The question addressed here is which of 14 crystals that contain gallium has a band gap of 0.6 eV, within 0.1 eV. The band gap is calculated for one candidate at a time with LDA in Quantum ESPRESSO. Previous calculations have established the mean nearest-neighbour distance of each candidate, and these values are summarized in the table.

```
candidate          mean nearest-neighbour distance (Å)
AlGa2As3 (P3m1)                                   2.43
Ga4AsP3 (P-43m)                                   2.35
Ga3As2P (I-4m2)                                   2.39
Ga4AsP3 (R3m)                                     2.34
Al2Ga3P5 (Cm)                                     2.34
GaInPt4 (P-6m2)                                   2.60
GaP (P4_2/mnm)                                    2.32
Ga2SbAs (P-4m2)                                   2.50
Al2GaInP4 (Pm)                                    2.36
GaIn2As3 (I-4m2)                                  2.53
ZnGa4CdO8 (F-43m)                                 1.98
Al3Ga3Sb5P (P3m1)                                 2.55
GaIn2Sb2As (P3m1)                                 2.65
AlGa3As3P (Pm)                                    2.39
```

Earlier results for crystals that contain gallium show that those with a larger mean nearest-neighbour distance mostly have a smaller band gap, and this tendency guides the choice of candidates.

Starting with Ga3As2P, the calculated band gap amounts to 0.9 eV. Since the value exceeds the target, the search turns to a crystal with a larger mean nearest-neighbour distance, namely AlGa2As3 (2.43 Å). The result is 0.8 eV. As the result is too high, GaIn2As3 is chosen next, its mean nearest-neighbour distance of 2.53 Å being larger. It produces 0.0 eV. According to a straight line through the two most recent results, the target corresponds to a mean nearest-neighbour distance of about 2.46 Å. The candidate closest to this value is Ga2SbAs, with 2.50 Å, and it produces 0.0 eV. Taken together with the guiding rule, the results place the mean nearest-neighbour distance of the desired crystal between 2.43 Å and 2.50 Å, in keeping with the target of 0.6 eV. No candidate yet to be examined has a mean nearest-neighbour distance in this range, and the search therefore concluded without a result. Of the crystals computed, AlGa2As3 came closest, with 0.8 eV.